At what shear strain between [100] and [010] does the mean nearest-neighbour distance of Al7Co4CuRh2 (Amm2) reach 2.437 Å, within 0.002 Å? Calculations with PBEsol in Quantum ESPRESSO 7.5 answer this. The choice of setting is limited to 0, +1.8, +3.6 and +5.4 %.

We start at 0 % and get 2.466 Å. The value from the first run is too high. That run used an extreme setting, so every remaining setting lies on one side. We try +1.8 % next and get 2.458 Å. A straight line through the last two runs reaches the target near +6.5 %. The nearest available setting is +5.4 %, which gives 2.436 Å. The target is 2.437 Å, and this result lies within the tolerance. We stop here.